Our question is at what biaxial strain in the (111) plane the volume per atom of AlAs (zinc blende) reaches 22.644 Å³, allowing a tolerance of 0.070 Å³. To answer it, we run calculations with r2SCAN+D4 in the unnamed code. Only -2, -1, 0, +1 and +2 % are available as settings for the runs, and any answer must be chosen from among them.

We begin with a first run at -2 %, which gives 21.985 Å³. With a value that is too low, we can use what physics tells us to pick the next setting. In this case stretching a crystal usually gives it more volume, which points toward 0 %, and that setting gives 22.660 Å³. This is close enough to 22.644 Å³ to count as a match, so no further runs are needed. In total we made two runs. Between the runs, the value would pass through exactly 22.644 Å³ at about -0.05 %, according to interpolation.